Which of 10 films with (11-20) faces has a surface energy of 1.3 J/m², within 0.1 J/m²? The surface energy is calculated with PET-OMat-S in UPET, one candidate at a time.

From earlier calculations, the candidates have the following mean nearest-neighbour distances.

```
candidate,crystal structure,film,mean nearest-neighbour distance (Å)
Al2Co(11-20),P-3m1,6.9 Å,2.3981
InGaZnO4(11-20),R3m,6.6 Å,1.9600
MgCd2SeS2(11-20),P3m1,4.2 Å,2.4619
MgO(11-20),wurtzite,6.6 Å,1.9376
MoB2(11-20),R-3m,7.5 Å,1.9005
AlGaBAs3(11-20),P3m1,7.7 Å,2.2634
AlCuAg2(11-20),P3m1,7.1 Å,2.5665
Si2Ge3C3(11-20),P3m1,6.6 Å,1.9166
WSiC2(11-20),R3m,7.8 Å,1.8931
MnZnTe2(11-20),R3m,6.5 Å,2.6509
```

Guide: for films with (11-20) faces, earlier results show a lower surface energy mostly where the mean nearest-neighbour distance is larger.

1. The first candidate is MgCd2SeS2(11-20), with a surface energy of 0.3 J/m².
2. The result is too low. MgO(11-20), with the smaller mean nearest-neighbour distance of 1.9376 Å, follows and gives 1.3 J/m².

The result meets 1.3 J/m² within the tolerance, and this crystal is the one looked for.